We require the pressure that brings the density of Zr (bcc) to 6.63 g/cm³ (tolerance 0.01 g/cm³). Runs were made with GPAW at the r2SCAN level. Only the settings 0, 0.5, 1 and 1.5 GPa are available for calculation.

A first calculation at 0.5 GPa yields 6.67 g/cm³.

The value so far is too high. Since pressure raises the density, the next setting is 0 GPa, on the side this indicates. It gives 6.63 g/cm³. The value falls within tolerance, which concludes the search after two runs.